**Crystals with the zinc-blende structure screened for a prescribed band gap**

A band gap of 4.8 eV, within 0.2 eV, is the target of this search among 10 crystals with the zinc-blende structure. For each candidate, the band gap is obtained from a separate PBEsol calculation in the unnamed code.

The mean atomic mass of each candidate is already known and is listed in the following table.

```
candidate  mean atomic mass (u)
GaIn                       92.3
NbP                        61.9
ZrB                        51.0
LiBr                       43.4
HgTe                      164.1
SnSe                       98.8
LiCl                       21.2
KF                         29.0
NaCl                       29.2
KBr                        59.5
```

Among crystals with the zinc-blende structure, earlier results show that the band gap is mostly smaller where the mean atomic mass is higher. The candidates are chosen with this in mind. For NbP, the first candidate, the calculated band gap is 0.0 eV. The last result falls short of the target. A candidate with a lower mean atomic mass is therefore calculated: LiCl (21.2 u), which yields 5.9 eV. A linear estimate from the last two results places the target near a mean atomic mass of 28.8 u. The closest remaining candidate is KF, at 29.0 u, which yields 5.3 eV. This result is above the target, so a crystal with a higher mean atomic mass is taken next: NaCl, whose mean atomic mass is 29.2 u. It gives 4.8 eV. The target is thereby met within the tolerance, and this crystal is taken as the one looked for.